The surface energy of TaSi2 (I4/mmm) as a function of thickness of a film with (001) faces

We look for the thickness of a film with (001) faces at which the surface energy of TaSi2 (I4/mmm) reaches 1.70 J/m², within 0.01 J/m², using RPBE in VASP 6.6.1. Only the settings 4.1, 8.2, 12.2 and 16.3 Å are available for runs.

First, at 12.2 Å: 1.73 J/m². This lies above the target. A second run at 16.3 Å sets the direction and gives 1.70 J/m². The target of 1.70 J/m² is thus met within the tolerance after two runs.